Problem: from 11 crystals of space group P3m1 that contain ruthenium, find a crystal with a density of 10.55 g/cm³ (tolerance 0.30 g/cm³). The density is computed with PET-OMAD-S in UPET for one candidate at a time. Known mean atomic masses of the candidates:

| candidate | mean atomic mass (u) |
|---|---|
| AlRu | 64.0 |
| Ni2Ir3RuSi3 | 97.7 |
| IrRu3 | 123.9 |
| Ru3Mo2 | 99.0 |
| Ru2SiGe | 75.7 |
| HfTiRuN3 | 61.6 |
| NiRu2SiGe2 | 72.4 |
| NiPtRu2 | 114.0 |
| Cu2AgRu | 84.0 |
| NbRuN2 | 55.5 |
| TaV2RuCN3 | 54.7 |

The choice is guided by a trend seen in earlier results for crystals of space group P3m1 that contain ruthenium: where the mean atomic mass is higher, the density is mostly higher.

The calculation for NiRu2SiGe2, the first candidate, gives a density of 9.37 g/cm³. A candidate with a higher mean atomic mass should bring the value up. The next one is Cu2AgRu, whose mean atomic mass is 84.0 u, and it gives 10.46 g/cm³. The search ends here after two runs: this crystal meets the target.